### A search among crystals of space group Cmm2 for a given minimum optical phonon frequency

We look for a crystal among 8 crystals of space group Cmm2 whose minimum optical phonon frequency is 73 cm⁻¹, to within 2 cm⁻¹. Each candidate is calculated in turn with PBEsol, using GPAW 26.7.0.

Previous calculations have established the bulk modulus of each candidate. These values are collected here.

| candidate | bulk modulus (GPa) |
|---|---|
| Zr2GeSnO8 | 211 |
| Hf2GeSnO8 | 219 |
| HfGe2SnO8 | 220 |
| Zn3PbSe2S2 | 48 |
| Si2GeSnO8 | 248 |
| Zn3SnSe2S2 | 50 |
| TaCu3As2I2 | 32 |
| Si5Sn3 | 68 |

Earlier results for crystals of space group Cmm2 show that those with a higher bulk modulus mostly have a higher minimum optical phonon frequency. This guides the choice of the next candidate.

The search begins with TaCu3As2I2. Its calculated minimum optical phonon frequency is 55 cm⁻¹. The result lies below the target. We therefore move to a higher bulk modulus and calculate Si5Sn3 (68 GPa), which yields 53 cm⁻¹. The step to Si5Sn3 increased the distance to the target. Clearly the bulk modulus does not account for everything, so we continue. To bring the value up, we go to a higher bulk modulus. The candidate Zr2GeSnO8, at 211 GPa, gives 72 cm⁻¹. The search is complete after three runs, with this crystal as the result.